The aim here is to find the biaxial strain in the (100) plane at which the mean nearest-neighbour distance of Al6FeMo (C2/m) equals 2.6129 Å to within 0.0050 Å. The calculations use PBEsol as implemented in VASP. Calculations are available only at -2.4, -1.2, 0, +1.2 and +2.4 %.

At 0 %, the starting point, the value is 2.6415 Å.

So far the value is too high. It is known that stretching a crystal usually moves its atoms apart. The next run accordingly used −2.4 % and obtained 2.5768 Å.

From a linear estimate through the last two points, the target lies at about −1.1 %. The next run therefore uses −1.2 % and gives 2.6100 Å.

This lies within the tolerance, and the search ends after three runs.